Finding the strain along [0001] under uniaxial stress that gives Ga5InAs6 (P3m1) a target maximum zone-centre phonon frequency without LO shift

Goal: a maximum zone-centre phonon frequency without LO shift of 279.74 cm⁻¹ for Ga5InAs6 (P3m1), within 0.80 cm⁻¹, by varying the strain along [0001] under uniaxial stress. All runs use r2SCAN in the unnamed code. Runs are possible only at -3, -2, -1 and 0 %.

The first run, at 0 %, gives 278.10 cm⁻¹.

The first run was made at an end of the range, and its value falls short of the target. This leaves settings on one side only, and −1 %, run next, gives 281.95 cm⁻¹. The results for −1 % and 0 % bracket 279.74 cm⁻¹, and no setting lies between them. Both miss the tolerance. 0 % is the closer, at 278.10 cm⁻¹. A straight line through the two results crosses the target at about −0.4 %.